### Which of the crystals that contain sulfur has the wanted band gap

Here the question is which of 11 crystals that contain sulfur gives a band gap of 1.34 eV. A deviation of 0.02 eV is allowed. The band gap is calculated candidate by candidate, using PBEsol+D3 in PySCF. Before these calculations, the structures were relaxed. The method for that step was PBE. Each candidate comes with a known mean atomic mass. The values are listed here.

```json
[
  {"candidate": "Cd3HgSb4S8Cl4 (Pm)", "mean atomic mass (u)": 71.2},
  {"candidate": "Cs5AgSeS2 (Cm)", "mean atomic mass (u)": 101.7},
  {"candidate": "HgSbS2Cl (Pnma)", "mean atomic mass (u)": 84.4},
  {"candidate": "CdHgSb2S4Cl2 (Pmn2_1)", "mean atomic mass (u)": 75.6},
  {"candidate": "CdS (zinc blende)", "mean atomic mass (u)": 72.2},
  {"candidate": "Cs5AgSe2S (Cm)", "mean atomic mass (u)": 106.9},
  {"candidate": "CdSbS2Cl (Pnma)", "mean atomic mass (u)": 66.7},
  {"candidate": "CdS (wurtzite)", "mean atomic mass (u)": 72.2},
  {"candidate": "Cs5AgS3 (P-62m)", "mean atomic mass (u)": 96.5},
  {"candidate": "InS (Pnnm)", "mean atomic mass (u)": 73.4},
  {"candidate": "CdHg3Sb4S8Cl4 (Pm)", "mean atomic mass (u)": 80.0}
]
```

Earlier results cover crystals that contain sulfur. In them, the band gap is mostly smaller where the mean atomic mass is higher. This helps decide which candidate to try. Start with Cs5AgS3. The calculation gives 0.88 eV. The result is below the target. A crystal with a lower mean atomic mass is needed. CdS (zinc blende) has a mean atomic mass of 72.2 u, and it gives 0.87 eV. CdS (zinc blende) shows the limits of the guide. Its result is further from the target. The mean atomic mass does not explain everything. The search goes on. A result that is too low calls for a lower mean atomic mass. The candidate CdSbS2Cl has 66.7 u. It yields 1.51 eV. Use a straight line through the two latest results. It suggests a mean atomic mass of about 68.2 u. The nearest candidate left is Cd3HgSb4S8Cl4, at 71.2 u. It gives 1.35 eV. This is the crystal we were looking for.